Setting the density of W5Ge3 (P6_3/mcm) by varying the biaxial strain in the (10-10) plane

Calculations with PBEsol in the unnamed plane-wave code are used to find the biaxial strain in the (10-10) plane at which the density of W5Ge3 (P6_3/mcm) equals 15.476 g/cm³ within 0.020 g/cm³. Runs are restricted to -1, -0.5, 0, +0.5 and +1 %, and the search is confined to these settings.

Starting at 0 %, the result is 15.630 g/cm³.

It is known that stretching a crystal usually lowers its density. Because the current value is too high, the next run used +0.5 % and obtained 15.551 g/cm³.

A straight line through the last two runs reaches the target at about +0.97 %. The nearest available setting, +1 %, gives 15.476 g/cm³.

This is within the tolerance. The search is complete after three runs.